Pressure as a control on the band gap of GaSb (zinc blende)

For GaSb (zinc blende), the question is which pressure yields a band gap of 0.991 eV within 0.020 eV. Calculations with HSE06, carried out in PySCF 2.15.1, provide the answer. The geometries were taken from an earlier relaxation with PBEsol. No settings other than 0, 1, 2, 3 and 4 GPa were considered in the runs.

At 0 GPa, the initial run returns 0.681 eV. With the extreme setting already giving too low a value, the search can only proceed in one direction. The next run therefore uses 2 GPa, and the value it gives is 0.981 eV. The value falls within the tolerance, and the search stops here, having used two runs.